# KZnF3 (cubic perovskite): determination of the strain along [001] under uniaxial stress required for a specified transverse strain

The aim is to establish, by PBEsol calculations in VASP, the strain along [001] under uniaxial stress at which the transverse strain of KZnF3 (cubic perovskite) equals −0.36 % to within 0.05 %. Only the settings -2, -1, +1 and +2 % are available for calculation.

The initial run was made at −2 % and gave 0.57 %. With the current result too high, the search moves to +1 %, because a crystal that is stretched in one direction usually shrinks across it. The new value is −0.27 %. The last step went the right way but not far enough, so the next run was at +2 %. It gives −0.52 %. Neither +1 % nor +2 % gives a result within tolerance, although the target of −0.36 % lies between them and no setting sits between the two. The closer of the pair is +1 %, with −0.27 %. Interpolating linearly gives an estimate of about +1.4 %.